## Biaxial strain in the (110) plane as a means of setting the density of ScTaSi2O8 (I-4m2)

The aim here is to find the biaxial strain in the (110) plane for which ScTaSi2O8 (I-4m2) has a density of 5.209 g/cm³, within 0.005 g/cm³, using MACE-MPA-0 calculations in MACE 0.3.16. Runs are limited to -0.75, 0, +0.75 and +1.5 %, and no intermediate settings are available.

We begin at +0.75 %, which gives 5.241 g/cm³.

So far the value is too high. It is known that stretching a crystal usually lowers its density. The search therefore moves to +1.5 %, which gives 5.207 g/cm³.

With this, the target of 5.209 g/cm³ is met within the tolerance, and the search stops here.